# Finding the pressure that gives In2SbAs (P3m1) the right maximum zone-centre phonon frequency without LO shift

The question is which pressure gives In2SbAs (P3m1) a maximum zone-centre phonon frequency without LO shift of 215.8 cm⁻¹, within a tolerance of 1.0 cm⁻¹. Each step is a calculation with PET-OMAD-S, carried out in UPET. Runs are available at 0, 1.5, 3 and 4.5 GPa and at no other settings.

A first calculation at 0 GPa yields 198.1 cm⁻¹.

Since the opening run was already at an extreme setting and fell short, the search could only move in one direction from there. It turned next to 3 GPa, which yields 215.4 cm⁻¹. This is within the tolerance of the target value, so no further runs are needed.